At which biaxial strain in the (001) plane does the in-plane stress of K2Te (antifluorite) reach 0.60 GPa, within 0.06 GPa? We answer this with calculations using LDA in SIESTA 5.4.2. For this question, the set of allowed settings is fixed: -2, -1, +1 and +2 %.

The first run, at +1 %, gives 0.30 GPa.

The next run uses +2 % and gives 0.60 GPa. This choice follows from two facts: the value so far is too low, and more stretching needs more tensile stress. This is within the tolerance, so the search ends.